Target: a lattice parameter c of 5.7366 Å for Cu2AgPd3Sn2 (Pm), within 0.0080 Å. The share of Pd replaced by Au is varied, and each run is calculated with PBE in GPAW 26.7.0. The available settings are limited to 0, 33.3, 66.7 and 100 %.

The run at 0 % comes first and gives 5.7204 Å. With the value of the first run too low at the extreme setting, the search can proceed in one direction only. It continues with 33.3 %, giving 5.7401 Å. This is within tolerance of the target, 5.7366 Å, and the search ends after two runs.